The search covers 8 crystals that contain molybdenum. For each candidate, VASP 6.6.1 calculates the density with SG4. The target is 15.07 g/cm³, with a tolerance of 0.30 g/cm³.

The search uses the known mean atomic mass of each candidate, given below.

| candidate | structure | mean atomic mass (u) |
|---|---|---|
| W3Mo | Fm-3m | 161.87 |
| WMo | CsCl type | 139.90 |
| Ti3Ru2Mo | P4/mmm | 73.62 |
| Ti3Cu2Mo | P4/mmm | 61.11 |
| Ti3Ni2Mo | P4/mmm | 59.49 |
| Ti3Rh2Mo | P4/mmm | 74.23 |
| TaV2MoGe2 | P4mm | 87.34 |
| WMo3 | Fm-3m | 117.92 |

Earlier results for crystals that contain molybdenum show that those with a higher mean atomic mass mostly have a higher density. This guides the choice of candidates.

W3Mo is calculated first. It gives 17.17 g/cm³. This result is too high. The next candidate therefore has a lower mean atomic mass. It is WMo, with a mean atomic mass of 139.90 u. Its result is 14.93 g/cm³. This is the crystal the search was looking for. It was found after two runs.